Selection of crystals of space group R-3m by formation energy

Among 9 crystals of space group R-3m, one is sought whose formation energy lies within 0.09 eV/atom of -0.55 eV/atom. Candidates are calculated one after the other, using LDA in SIESTA 5.4.2. For each candidate, the mean nearest-neighbour distance is known from earlier calculations. The values follow.

\begin{tabular}{lr}
\hline
candidate & mean nearest-neighbour distance (Å) \\
\hline
Cd4Te3Se & 2.911 \\
Al3InCd2O8 & 1.969 \\
ZrNbC2 & 2.252 \\
AlSiSe & 2.405 \\
CoNiMo2Si2 & 2.361 \\
ScAlN2 & 2.096 \\
LiCu3O2 & 1.782 \\
GaSbN2 & 2.239 \\
Ni3Pb2S2 & 2.331 \\
\hline
\end{tabular}

Among crystals of space group R-3m, those with a larger mean nearest-neighbour distance mostly have a higher formation energy. The search uses this as a guide.

1. Starting with LiCu3O2 gives -0.90 eV/atom.
2. The result is below the target. The next candidate should have a larger mean nearest-neighbour distance. Al3InCd2O8, at 1.969 Å, gives -2.66 eV/atom.
3. Al3InCd2O8 did not behave as the rule of thumb expects. Its result went further from the target. So the mean nearest-neighbour distance alone does not decide. To raise the result, a candidate with a larger mean nearest-neighbour distance was selected, namely AlSiSe (2.405 Å). It gave -0.50 eV/atom.

This crystal is the match. The search took three runs.